For TaB2 (P6/mmm), the Grüneisen parameter should be 1.895, within 0.020. Which share of Ta replaced by V gives this? PBEsol calculations in Quantum ESPRESSO are used to find out. We can run the calculation at 0, 33.3, 66.7 and 100 % only.

Start at 66.7 %. The result is 1.609.

The result is too low. To find which way to go, the next run is at 33.3 %. It gives 1.800.

The last step helped, but more is needed. So the next run is at 0 %. It gives 1.888.

The value lies within the tolerance, so we stop.

Here are all the runs, in the order in which they were made.

| share replaced (%) | Grüneisen parameter at 300 K |
|---|---|
| 66.7 | 1.609 |
| 33.3 | 1.800 |
| 0 | 1.888 |